# Screening crystals that contain tin by elastic constant C11

Among 11 crystals that contain tin, we want one whose elastic constant C11 is 268.3 GPa, within 9.0 GPa. The elastic constant C11 comes from SevenNet-l3i5 calculations in SevenNet, one crystal at a time.

For each candidate, the mean nearest-neighbour distance is known from earlier work. Here are the values.

\begin{tabular}{lrr}
\hline
candidate & structure & mean nearest-neighbour distance (Å) \\
\hline
CdSnP2 & P-4m2 & 2.57 \\
AuPt2Sn & Heusler & 2.85 \\
HfSi5SnC5 & P3m1 & 1.97 \\
Ni3Sn2Sb & P6/mmm & 2.65 \\
Sn2TeS & P4/mmm & 3.06 \\
CaSn3 & Cu3Au type & 3.38 \\
CdSnSb2 & R3m & 2.84 \\
Si2Sn3C3 & P3m1 & 2.07 \\
Cu5Sn3 & P-6m2 & 2.60 \\
CaSn2PbO6 & P4/mmm & 2.21 \\
Zn2GeSnO6 & R3 & 1.97 \\
\hline
\end{tabular}

Earlier results for crystals that contain tin show a pattern. Those with a larger mean nearest-neighbour distance mostly have a lower elastic constant C11. This guides our choice. The search begins with CdSnSb2, which gives 43.7 GPa. The result is too low. Next comes a crystal with a smaller mean nearest-neighbour distance. We take HfSi5SnC5 (1.97 Å) and get 264.0 GPa. This is the crystal we were looking for.